Which biaxial strain in the (001) plane yields a minimum direct gap of 1.297 eV (within 0.020 eV) for Ge7SnSe8 (Cm)? We answer with r2SCAN+rVV10 calculations in VASP. Only 0, +0.8, +1.6 and +2.4 % are available as settings for the runs.

The search begins at 0 %, which gives 1.009 eV. The first run uses the extreme setting and gives a value that is too low. Only settings on one side remain, so the search moves to +1.6 %, which gives 1.303 eV. This matches the target 1.297 eV within the tolerance, so no further run is needed. The search uses two runs.